# Selection of a crystal with a given surface energy from a set of films with (110) faces that contain fluorine

A surface energy of 1.0 J/m², within 0.1 J/m², is sought among 9 films with (110) faces that contain fluorine. For this purpose, the candidates are calculated individually with VASP at the r2SCAN level. Values of mean nearest-neighbour distance from earlier calculations are given below for all candidates.

| candidate | crystal structure | film | mean nearest-neighbour distance (Å) |
|---|---|---|---|
| Rb2NaCoF6(110) | Fm-3m | 6.1 Å | 2.114 |
| LiF(110) | rock salt | 10.1 Å | 1.934 |
| Cs2PtF6(110) | Fm-3m | 12.7 Å | 2.209 |
| SrF2(110) | fluorite | 4.1 Å | 2.383 |
| RbNaF2(110) | P4/mmm | 10.6 Å | 2.450 |
| NaF(110) | rock salt | 11.3 Å | 2.253 |
| CsKF2(110) | P4/mmm | 8.6 Å | 2.738 |
| ZnF2(110) | rutile | 13.6 Å | 1.989 |
| Rb2SiF6(110) | Fm-3m | 6.1 Å | 1.956 |

For films with (110) faces that contain fluorine, a larger mean nearest-neighbour distance has been found in earlier results to go mostly with a lower surface energy, and the selection was guided accordingly.

1. A first calculation is performed for Rb2SiF6(110) and yields a surface energy of 0.2 J/m².
2. A crystal with a smaller mean nearest-neighbour distance is required because the result lies below the target. LiF(110), with a mean nearest-neighbour distance of 1.934 Å, is calculated next and gives 1.0 J/m².

This crystal is thus the one sought, and no further candidates were calculated. In total, two runs were made.